In this exercise we look for the share of P replaced by As at which GaIn3P4 (Amm2) has a lattice parameter c of 11.6114 Å, within 0.0200 Å. The calculations are done with PBEsol in the unnamed code. We are restricted to the settings 0, 25, 50, 75 and 100 %, and no other runs can be performed.

At 0 %, the starting point, the result is 11.5524 Å. The value from the first run, made at an extreme setting, is too low. Because no setting lies further out on that side, the search must turn toward the others, and the next run, with 25 %, gives 11.6571 Å. The target of 11.6114 Å falls between the results for 0 % and 25 %, two neighbouring settings, and neither of these results lies within the tolerance. The nearer is 25 %, at 11.6571 Å. If the result changed linearly between the two settings, the target would be reached at about 14 %.